For 13 crystals of space group I4/mmm, the mean nearest-neighbour distance is calculated successively with PET-OMAD-S in UPET until one is found with a value of 2.642 Å, within 0.020 Å.

For all candidates, the mean atomic mass is available beforehand and appears in the table that follows.

```
candidate  mean atomic mass (u)
Zn2Pd3                    90.00
Ca2ZnP2                   41.50
Hf3CN2                    95.92
Ir                       192.22
YNi2B2C                   39.99
TaNb3C2N2                 63.96
BaAl2Si2                  49.49
Mg2HgO3                   49.53
ZrBe12                    15.34
La4Ni3O8                  57.31
AlGa3P2N2                 40.76
KCu2Se2                   64.83
VRh8                      97.14
```

For crystals of space group I4/mmm, the mean atomic mass and the mean nearest-neighbour distance have been found to rise together in most cases, which informs the selection of the next candidate. The initial candidate, La4Ni3O8, gives a value of 2.154 Å. The value lies below the target. The next candidate is therefore VRh8, with a higher mean atomic mass of 97.14 u, and its calculation yields 2.616 Å. Because this value is below the target, the next calculation concerns Ir, whose mean atomic mass is higher, at 192.22 u. It returns 2.642 Å. This crystal thus satisfies the condition of the search, which ends here.